This section determines the strain along [100] under uniaxial stress required for TaW2MoS8 (Pmm2) to reach a density of 6.912 g/cm³ within 0.007 g/cm³. All runs were performed in VASP at the r2SCAN+rVV10 level. Of all conceivable settings, runs are possible only at -3, -2, -1 and 0 %.

The search was started at 0 %, where a value of 6.778 g/cm³ was obtained.

As the result is too low and stretching a crystal usually lowers its density, the search was moved accordingly. With -1 %, 6.822 g/cm³ was obtained.

A straight line through the last two runs reaches the target at about -3.0 %. The nearest available setting, -3 %, gave 6.912 g/cm³.

With this result inside the tolerance, the search was concluded after three runs.

The following table collects every run described in this section, ordered as they were made.

<table>
<tr><th>strain (%)</th><th>density (g/cm³)</th></tr>
<tr><td>0</td><td>6.778</td></tr>
<tr><td>-1</td><td>6.822</td></tr>
<tr><td>-3</td><td>6.912</td></tr>
</table>